## Setting the Drude plasma energy of Ni (fcc) by pressure

At which pressure does the Drude plasma energy of Ni (fcc) reach 7.097 eV, within 0.010 eV? Calculations with PBE in VASP are used to find out. The available settings are limited to 0, 3, 6 and 12 GPa.

At 0 GPa, the first result is 6.964 eV.

Run one used an extreme setting, and its value was too low. That leaves settings on one side only, and 6 GPa comes next, giving 7.091 eV. That falls within tolerance, which finishes the search in two runs.